# Which of the crystals that contain silicon has the wanted minimum direct gap

Of 11 crystals that contain silicon, one is sought whose minimum direct gap is 3.34 eV, within 0.20 eV. Runs use r2SCAN in the unnamed plane-wave code, one candidate after another.

Earlier calculations give the mean nearest-neighbour distance of each candidate, as listed below.

\begin{tabular}{lr}
\hline
candidate & mean nearest-neighbour distance (Å) \\
\hline
Zr3SiO8 (P4/mmm) & 2.14 \\
Y3Si5N9O (Pbcm) & 1.81 \\
SiGeO4 (C222\_1) & 1.64 \\
SiGe15 (P3m1) & 2.44 \\
ZnSiPbSe4 (I-4) & 2.41 \\
Si7Ge (Pmm2) & 2.36 \\
SiO2 (P6\_222) & 1.61 \\
Si4PbC5 (R3m) & 1.90 \\
CuSiAsS (R3m) & 2.22 \\
TiSi2Ge3N8 (Pm) & 1.78 \\
Si4SnC5 (R3m) & 1.90 \\
\hline
\end{tabular}

In earlier results for crystals that contain silicon, the minimum direct gap was mostly smaller where the mean nearest-neighbour distance was larger. This rule, limited to crystals that contain silicon, informs the selection.

First candidate: Zr3SiO8. It gives 1.25 eV.

That is too low, so next comes a crystal with a smaller mean nearest-neighbour distance: Y3Si5N9O, at 1.81 Å. It gives 3.47 eV.

The crystal matches the target of 3.34 eV, so no further crystals need checking.